**Zn4SeS3 (P-43m): solving for the pressure at a wanted lattice parameter a**

The aim is the pressure at which Zn4SeS3 (P-43m) has a lattice parameter a of 5.3242 Å (tolerance 0.0100 Å). Runs were done with Stillinger-Weber in LAMMPS. The setting can only take the values 0, 5, 10 and 15 GPa.

A first run at 0 GPa yields 5.5009 Å. Current result: too high. Pressure usually shortens the lattice parameters, so the correction points one way, and 10 GPa is the next run. It gives 5.3231 Å. That is within the tolerance of the target, so the search stops here after two runs.